Let's find which of 8 crystals that contain tin reaches a formation energy of -0.6102 eV/atom, within 0.0080 eV/atom. The formation energy of each candidate comes from PBE+D3(BJ) in VASP, one at a time. Earlier calculations give us the mean nearest-neighbour distance for each candidate. They are collected here:

| candidate | structure | mean nearest-neighbour distance (Å) |
|---|---|---|
| Sn4Se5S3 | Cm | 2.6500 |
| NbSn3SeS7 | P3m1 | 2.5926 |
| HfSn3Se8 | Cm | 2.7059 |
| Sn5Se7S3 | Cm | 2.6569 |
| MoSnTeSe3 | P3m1 | 2.7474 |
| NbSnSe2S2 | P2/m | 2.5556 |
| W3SnS8 | Imm2 | 2.4280 |
| WSnS4 | P-6m2 | 2.5003 |

We can lean on what is known for crystals that contain tin. There, those with a larger mean nearest-neighbour distance have mostly shown a higher formation energy, and this guides the choice. For the first run we take WSnS4 and get -0.4833 eV/atom. The result is above the target, so we pick a crystal with a smaller mean nearest-neighbour distance, namely W3SnS8 at 2.4280 Å, and get -0.6128 eV/atom. Since the result is within the tolerance of the target value, this is the crystal we wanted.